NaBr (rock salt): solving for the pressure at a wanted band gap

Question: at what pressure does the band gap of NaBr (rock salt) reach 7.144 eV, within 0.030 eV? I answered this with G0W0@LDA calculations in ABINIT. The input structures are r2SCAN-relaxed. The setting can only take the values 0, 1.5, 3 and 6 GPa.

At 0 GPa the result is 6.545 eV. Result of the first run is too low, and it was taken at the outermost setting. The search therefore continues on the only side left, with 3 GPa, giving 6.890 eV. A straight-line estimate through the last two runs gives about 5.2 GPa. Running the nearest setting, 6 GPa, yields 7.160 eV. That is within the tolerance of the target, so the search stops here after three runs.